Goal: a volume per atom of 13.2 Å³, within 0.7 Å³, among 13 crystals of space group P3m1. Method r2SCAN+rVV10, program VASP, one crystal per run. Table of candidates with mean atomic mass, known in advance:

<table>
<tr><th>candidate</th><th>mean atomic mass (u)</th></tr>
<tr><td>Pt2MoTe3Se3</td><td>122.9</td></tr>
<tr><td>ZrHfTi2Nb2N6</td><td>52.9</td></tr>
<tr><td>LaAlO3</td><td>42.8</td></tr>
<tr><td>YGa2BN4</td><td>36.9</td></tr>
<tr><td>TaNb2MoC2</td><td>81.1</td></tr>
<tr><td>Al2GaB3N6</td><td>20.0</td></tr>
<tr><td>ZrWSe4</td><td>98.5</td></tr>
<tr><td>GaIn7WSe7</td><td>100.6</td></tr>
<tr><td>BaAlSiH</td><td>48.4</td></tr>
<tr><td>Al4Ga2Sb3N3</td><td>54.6</td></tr>
<tr><td>Pd4SnTe5Se5</td><td>105.1</td></tr>
<tr><td>NbReSe2S2</td><td>83.5</td></tr>
<tr><td>GeBi2Sb2Te7</td><td>135.6</td></tr>
</table>

Earlier results for crystals of space group P3m1 show that a higher mean atomic mass mostly goes with a larger volume per atom. This guides the choice of candidates here. The first candidate, Al2GaB3N6, gives 8.2 Å³. This is too low, so the next candidate has a higher mean atomic mass: LaAlO3, with 42.8 u. It gives 13.2 Å³. Accepted as the crystal looked for. Total: two runs.